## Selecting from crystals that contain caesium by volume per atom

Using PBE in GPAW, the volume per atom is calculated candidate by candidate until one of the 12 crystals that contain caesium comes within 1.00 Å³ of 43.00 Å³.

For each candidate, the table gives the mean atomic mass, which is known beforehand.

| candidate | structure | mean atomic mass (u) |
|---|---|---|
| Cs2Sn2I3Br3 | Pmmm | 112 |
| CsRbAu2 | Heusler | 153 |
| Cs2IBr | P4/mmm | 118 |
| CsPbF3 | Amm2 | 79 |
| CsBiO2 | R-3m | 93 |
| CsLaCl4 | R-3m | 69 |
| CsAuF2 | R-3m | 92 |
| CsGaTe2 | C2/c | 114 |
| Cs2GaAgCl6 | P-3m1 | 66 |
| CsTi2P2 | I4/mmm | 58 |
| CsZrCl3 | P6_3/mmc | 66 |
| CsNaTe | P4/nmm | 94 |

Within crystals that contain caesium, earlier results point to a larger volume per atom for those with a higher mean atomic mass, in most cases. This serves as a guide in the search.

1. The search begins with CsAuF2, which gives 20.98 Å³.
2. Too low. The search turns to Cs2IBr, whose mean atomic mass of 118 u is higher, and finds 46.61 Å³.
3. The last two results, joined by a straight line, point to a mean atomic mass near 114 u. Next is CsGaTe2, whose mean atomic mass of 114 u is the closest remaining. The result is 43.57 Å³.

Here the search is complete. This is the crystal that matches 43.00 Å³.